Which of 11 crystals of two elements had a minimum direct gap of 2.81 eV, within 0.20 eV? To find out, we calculated the minimum direct gap of one candidate at a time, using LDA in FLEUR MaX-R8.1. All structures had been relaxed with rVV10 before we ran the calculations described here. Before starting, we collected the known mean atomic mass of each candidate in a table.

```
candidate	structure	mean atomic mass (u)
SnS2	P4_2/nmc	60.94
BN	R3m	12.41
SiC	zinc blende	20.05
GeTe	rock salt	100.11
GeSe	Pnma	75.80
SnO	P4/nmm	67.35
MgCl2	P4/mmm	31.74
GeSe	wurtzite	75.80
PbCl2	P6_3mc	92.70
BP	zinc blende	20.89
WS2	R3m	82.65
```

We used a trend seen in earlier results for crystals of two elements: those with a higher mean atomic mass mostly had a smaller minimum direct gap. This guided which candidate we picked.

1. We started with GeTe. Its minimum direct gap was 0.55 eV.
2. The last value was too low, so we looked for a lower mean atomic mass. With 60.94 u, SnS2 fit, and it gave 0.51 eV.
3. The result for SnS2 moved away from the target, against the rule of thumb. So the mean atomic mass was not all that mattered. We continued the search. Since the value was too low, the next candidate needed a lower mean atomic mass. We took BN (12.41 u), which gave 4.51 eV.
4. A straight line through the last two results put the target at a mean atomic mass of about 33.04 u. Of the candidates left, MgCl2 came nearest (31.74 u), and it gave 2.91 eV.

The value lay within the tolerance, so this crystal was the one, and the search was complete after four runs.